## SiGe2Sn (I-42d): finding the biaxial strain in the (001) plane that gives a chosen volume per atom

The question is which biaxial strain in the (001) plane gives SiGe2Sn (I-42d) a volume per atom of 25.099 Å³, to within 0.050 Å³. I answered it with GFN1-xTB calculations in tblite. Runs are only available at -3, -2, -1 and 0 %.

A first run at 0 % gives 25.194 Å³. So far the result is too high. Because stretching a crystal usually gives it more volume, the setting moves to -2 %, which gives 24.730 Å³. The target lies between the results at -2 % and 0 %, so next is -1 %: 24.966 Å³. -1 % and 0 % sit next to each other and their results straddle 25.099 Å³, but both fall outside the tolerance. The nearer one is 0 %, at 25.194 Å³. A linear estimate between them gives roughly -0.4 %.